For In3Cu2Au2Sn (Pmm2), we look for the biaxial strain in the (010) plane that gives an in-plane stress of −0.6 GPa, accepting a deviation of 0.1 GPa. The runs are done with SIESTA 5.4.2 at the PBE level. Each run must use one of the settings -2, -1, +1 and +2 %. Other settings are not available.

At +1 %, the first calculation gives 0.2 GPa.

Known from physics: more stretching needs more tensile stress. With the current value too high, the search moves to −2 % and obtains −1.7 GPa.

From a linear estimate through the two most recent runs, the target should lie at about −0.3 %. The next run is at −1 %, the nearest available setting, and gives −0.6 GPa.

The target is reached within the tolerance after three runs, and the search is complete.